Here is how I searched the 10 crystals of space group Pm-3m that contain chlorine for one with a Debye temperature of 334.54 K, to within 7.00 K. Each Debye temperature was calculated separately with PBEsol in Quantum ESPRESSO. For each candidate, the volume per atom is known from earlier calculations. Here they are:

```
candidate,volume per atom (Å³)
Cs3NaCl4,37.9
Na4Cl3F,20.2
Na3LiCl4,20.8
Rb4ICl3,39.1
Sr3PCl3,30.1
Rb3AgCl4,31.0
K4I3Cl,40.1
Rb4BrCl3,36.4
Li4ICl3,19.0
K3NaCl4,28.5
```

The choice was guided by earlier results for crystals of space group Pm-3m that contain chlorine, where those with a larger volume per atom mostly have a lower Debye temperature.

The first candidate was Sr3PCl3, with a Debye temperature of 290.40 K.

This was too low, which called for a smaller volume per atom. I chose K3NaCl4 at 28.5 Å³, and the result was 249.43 K.

K3NaCl4 did not behave as the rule of thumb suggested and moved the result away from the target. Evidently the volume per atom is not the whole story, and I kept going. To bring the value up, the next candidate needed a smaller volume per atom, so I took Na4Cl3F (20.2 Å³), which gave 333.60 K.

That matches 334.54 K, so this crystal is the one the search was after.